## Target density for AlAgSe2 (I-42d): search over biaxial strain in the (110) plane

The aim is to find the biaxial strain in the (110) plane at which the density of AlAgSe2 (I-42d) reaches 4.84 g/cm³, within 0.02 g/cm³. This is determined by calculations with PBE in VASP. Calculations are available only at the following settings: -3, -1.5, 0, +1.5 and +3 %.

Run 1 is made at 0 % and gives 4.81 g/cm³. It is known that stretching a crystal usually lowers its density. As the value was too low, the search moved to -3 %, and the result was 4.96 g/cm³. Between -3 % and 0 %, where the target lies, the next run is made at -1.5 %. It gives 4.89 g/cm³. Neither -1.5 % nor 0 % gives a result within the tolerance of the target value, although the target of 4.84 g/cm³ lies between their results and no setting lies between them. The best available result is 4.81 g/cm³, at 0 %. By linear interpolation, the target would be reached near -0.6 %.